At what strain along [111] under uniaxial stress does the uniaxial stress of Cu2O (Pn-3m) reach 0.774 GPa, to within 0.200 GPa? This is answered with a series of rigid-ion Morse calculations in LAMMPS. Only the settings -3, -1.5, +1.5 and +3 % are available for runs in this workflow.

The first run, at +3 %, gives 1.536 GPa. Because more stretching needs more tensile stress and the current value is too high, the workflow selects -1.5 % as the next setting. It returns -0.879 GPa.

Drawing a straight line through the two most recent points suggests about +1.6 %. The closest setting that can be used is +1.5 %, yielding 0.789 GPa. This lies within the tolerance, so the search ends.